Task: among 12 crystals that contain silver, find one with a density of 3.72 g/cm³, within 0.20 g/cm³. Method: SevenNet-l3i5. Program: SevenNet 0.13.0. One candidate per run.

For every candidate, the mean atomic mass is known in advance. It is listed below.

| candidate | structure | mean atomic mass (u) |
|---|---|---|
| AgHF2 | R-3m | 37 |
| CaLiAlAg | F-43m | 45 |
| LiTaNbAgO6 | R3 | 48 |
| HfAg2PbSe4 | I-4 | 115 |
| GaAgO2 | Cmmm | 52 |
| LaAg2 | Imma | 118 |
| In3AgP2Te2 | P-4m2 | 96 |
| Ag3Bi2SbTe6 | P-3m1 | 136 |
| Mg2GaAgS4 | Pmn2_1 | 44 |
| Mn2Ag3Pd3 | I4mm | 94 |
| KAgH2O2 | Amm2 | 30 |
| LaAgO3 | cubic perovskite | 59 |

The choice uses a trend seen before in crystals that contain silver. Crystals of this kind with a higher mean atomic mass mostly have a higher density.

The search starts with LiTaNbAgO6. Result: 6.67 g/cm³.

This is too high. The next choice is KAgH2O2, whose mean atomic mass is lower, at 30 u. It gives 3.59 g/cm³.

It matches 3.72 g/cm³ within the tolerance. The search ends with this crystal.